The aim here is to find the biaxial strain in its plane at which MoO3 (single layer) has a band gap of 1.97 eV, within 0.02 eV. The band gap was calculated with PBEsol in Quantum ESPRESSO. The setting can take only the values 0, +0.75, +1.5 and +2.25 %, and no other values were available for the calculations.

A first run at 0 % gives 1.65 eV. Because the first run was made at an extreme setting and its value came out too low, the search can move in one direction only. With +1.5 %, the result is 1.88 eV. The linear estimate based on the last two runs is about +2.09 %. At +2.25 %, the nearest setting available, the result is 1.98 eV. With this, the target of 1.97 eV is met within the tolerance, and the search is finished after three runs.